# Finding a target band gap among crystals that contain sulfur

Calculations with PBE0@PBE in GPAW 26.7.0 are used to identify which of 14 crystals that contain sulfur has a band gap of 2.153 eV, to within 0.060 eV. They are done one candidate at a time. Structural relaxation was carried out beforehand, with LDA. Each candidate's mean atomic mass is available beforehand and is shown in the table.

| candidate | structure | mean atomic mass (u) |
|---|---|---|
| Zn5CdHg2S8 | Pm | 68.6 |
| Si3GeSe4S4 | P1 | 50.1 |
| HfS2 | P4_2/nmc | 80.9 |
| BaS | rock salt | 84.7 |
| Cd2SeS | R3m | 84.0 |
| Zn8SeS7 | P3m1 | 51.7 |
| YInAg2S4 | I-4 | 68.5 |
| LiAgS | Cmcm | 49.0 |
| Ge2TeS | Cm | 76.2 |
| Cd8SeS7 | P3m1 | 75.2 |
| LiYS2O8 | Amm2 | 24.0 |
| SiGeSe2S2 | P1 | 53.8 |
| K2PtSeS | Pmmm | 76.9 |
| Zn6Te3SeS2 | Cm | 76.5 |

Earlier results for crystals that contain sulfur show that those with a higher mean atomic mass mostly have a smaller band gap. This guides the choice of the next candidate. The search opens with SiGeSe2S2. Its band gap is 3.008 eV. The result exceeds the target. The next candidate therefore has a higher mean atomic mass: YInAg2S4 (68.5 u), which gives 3.226 eV. Against expectation, the result for YInAg2S4 is further from the target than before. Other factors besides the mean atomic mass must play a role. We continue. Since the value lies above the target, HfS2 follows, with its higher mean atomic mass of 80.9 u. It yields 2.171 eV. This agrees with the target of 2.153 eV within the tolerance, which identifies the crystal sought after three runs.